### Screening of crystals that contain antimony for a target band gap

Which of 12 crystals that contain antimony has a band gap of 2.27 eV, within 0.05 eV, is determined by calculating the band gap for one candidate at a time with PBE0 in VASP. All structures had previously been relaxed using r2SCAN. Known values of mean atomic mass for all candidates are given in the following table.

```
candidate     structure  mean atomic mass (u)
In3SbP2           I-4m2                    88
Ga2In2SbAsP2         P1                    78
AlIn2Sb3          I-4m2                   104
Al3InSb4          P-43m                    85
AlIn2Sb3           C222                   104
FeSb2S4            Pnma                    61
Al4InSb5            R3m                    83
AlGaIn4Sb6           Cm                   107
AlIn3Sb4          P-43m                   107
Al2Ga2Sb3As         R3m                    79
Ga6Sb5As             Cm                    92
Al3GaSb3P            Pm                    68
```

The choice is guided by earlier results for crystals that contain antimony, in which a higher mean atomic mass mostly came with a smaller band gap.

Calculation of the first candidate, Ga6Sb5As, yields 1.09 eV. As the last value lies below the target, FeSb2S4, with a lower mean atomic mass of 61 u, follows. It yields 2.32 eV. The crystal sought is thereby found, and no further candidates are examined.